Sought: the strain along [1-100] under uniaxial stress at which WMo3N4 (P-3m1) has a transverse strain of 0.23 %, within 0.05 %. Calculated with LDA in Quantum ESPRESSO. No settings other than -2, -1, +1 and +2 % are available for runs.

At +1 % the result is -0.26 %. The current value is too low. It is known that a crystal that is stretched in one direction usually shrinks across it. The next setting is therefore -1 %, giving 0.26 %. This meets the target within the tolerance. The search ends after two runs. Exactly 0.23 % lies at about -0.88 %, by interpolation between runs.